For FeBi2Se4 (single layer), the biaxial strain in its plane is sought at which the mean nearest-neighbour distance comes to 2.734 Å, with a tolerance of 0.003 Å. The runs are LDA calculations performed in GPAW. Only the settings 0, +1.5, +3 and +6 % are accessible to the calculations.

The first run, at +1.5 %, gives 2.720 Å.

The current value is too low. It is known that stretching a crystal usually moves its atoms apart. The search therefore moves to +6 %, which yields 2.761 Å.

Linear estimation from the last two results places the target near +3.0 %. The closest setting available is +3 %, where the value is 2.734 Å.

Since this is within the tolerance, the search terminates here, having required three runs.